The question was at which biaxial strain in the (001) plane the density of SiO2 (C222_1) reached 2.089 g/cm³, within 0.005 g/cm³. We answered it with Tersoff calculations in LAMMPS. Runs were possible only at -2, -1, 0, +1 and +2 %.

The first run was at 0 %. It gave 2.118 g/cm³.

We had a value that was too high. The physics was clear: stretching a crystal usually lowers its density. So +1 % came next. Its result was 2.091 g/cm³.

That met the tolerance. The search was over after two runs.